Our candidates are 13 crystals that contain lutetium. The goal is a band gap of 3.1 eV, within 0.2 eV. Each calculation uses PBE in VASP 6.6.1 and covers one crystal. The table below lists the volume per atom for every candidate, taken from earlier calculations.

```json
[
  {"candidate": "LuScGa2O6", "structure": "P-3m1", "volume per atom (Å³)": 11.76},
  {"candidate": "LuAl7Au3", "structure": "R-3c", "volume per atom (Å³)": 17.98},
  {"candidate": "BaCaLuAsO6", "structure": "F-43m", "volume per atom (Å³)": 13.15},
  {"candidate": "RbLuS2", "structure": "R-3m", "volume per atom (Å³)": 26.62},
  {"candidate": "EuLu3Cd2Hg2", "structure": "P-4m2", "volume per atom (Å³)": 25.76},
  {"candidate": "LuAgSO", "structure": "I-4m2", "volume per atom (Å³)": 17.53},
  {"candidate": "Lu2Ga2SbAsP2", "structure": "Pmm2", "volume per atom (Å³)": 28.05},
  {"candidate": "LuAl6GaO12", "structure": "R3", "volume per atom (Å³)": 9.47},
  {"candidate": "LuGaO3", "structure": "R3c", "volume per atom (Å³)": 11.73},
  {"candidate": "LuAlO3", "structure": "R32", "volume per atom (Å³)": 11.13},
  {"candidate": "LuNbTe2", "structure": "P-3m1", "volume per atom (Å³)": 24.17},
  {"candidate": "Lu2YBi3O9", "structure": "P31m", "volume per atom (Å³)": 14.47},
  {"candidate": "LuMgHg2", "structure": "Heusler", "volume per atom (Å³)": 22.33}
]
```

Among crystals that contain lutetium, a larger volume per atom mostly goes with a smaller band gap, according to earlier results. That helps us pick the next candidate.

The first candidate is LuMgHg2. Its band gap comes out as 0.0 eV. The result is too low. We move to a smaller volume per atom and take LuAlO3 (11.13 Å³). It gives 4.4 eV. The linear estimate from the last two results is a volume per atom of about 14.44 Å³. Lu2YBi3O9, at 14.47 Å³, is the nearest one left. Its result is 2.1 eV. Using a straight line through the last two results, we aim for a volume per atom near 13.02 Å³. The best match left is BaCaLuAsO6, at 13.15 Å³. It gives 3.1 eV. So the search ends here, after four runs. This is the crystal we wanted.